# Finding the pressure at which Al4CoNi3 (P4/mmm) reaches a target volume per atom

We now ask at which pressure the volume per atom of Al4CoNi3 (P4/mmm) reaches 11.68 Å³, to within 0.02 Å³, and we answer this with calculations using MEAM in LAMMPS. The calculations, however, can be carried out only at 0, 1.5, 3 and 6 GPa, so any answer has to come from among these settings.

Our first run is made at 0 GPa and returns 11.89 Å³. So far the result is too high. Physics tells us that pressure lowers the volume per atom, and following that hint we move to 3 GPa, where the value comes out at 11.68 Å³. The result therefore lies close enough to the target of 11.68 Å³, and we stop after two runs.